Searching crystals that contain phosphorus for a target band gap

Which of 13 crystals that contain phosphorus has a band gap of 1.29 eV, within 0.06 eV? The band gap is calculated for one candidate at a time. The calculations use rSCAN in GPAW 26.7.0. The structures came from an earlier relaxation. That relaxation used PBEsol.

Each candidate comes with a known mean atomic mass. The values are listed here.

```
candidate          mean atomic mass (u)
Al8AsP7 (Cm)                      31.72
KSnP (P6_3mc)                     62.93
Li2ZnCdP2 (R3m)                   42.27
GaIn2As2P (Cm)                    80.03
In4Sb2AsP (Pm)                   101.09
SrCaPI (Pmm2)                     71.39
Rb4ZnP2 (R-3m)                    67.03
Al2GaP3 (C222)                    36.10
Al2GaSbP2 (I-4m2)                 51.23
Cu2BiPS2 (I4/mmm)                 71.86
GaIn5As3P3 (Cm)                   80.13
BP (wurtzite)                     20.89
AlGaSbP (R3m)                     62.36
```

Among crystals that contain phosphorus, a higher mean atomic mass mostly goes with a smaller band gap. Earlier results show this. We use it to pick the next candidate.

The first calculation is for Al2GaP3. It gives a band gap of 1.92 eV. The value is too high. The next crystal, KSnP, has a higher mean atomic mass: 62.93 u. It gives 1.22 eV. Draw a straight line through the last two results. It reaches the target near a mean atomic mass of 60.25 u. The closest remaining candidate is AlGaSbP, with 62.36 u. Its result is 0.00 eV. This step went the wrong way. AlGaSbP was chosen for its mean atomic mass, but the result moved away. The mean atomic mass alone does not decide. The search continues. Since the value falls short of the target, Li2ZnCdP2 was taken next because of its lower mean atomic mass of 42.27 u. The result is 1.49 eV. A linear estimate points to a mean atomic mass of roughly 44.97 u. Of the remaining crystals, Al2GaSbP2 is closest, with 51.23 u. The calculation gives 1.27 eV. This crystal meets the target of 1.29 eV. The search is complete.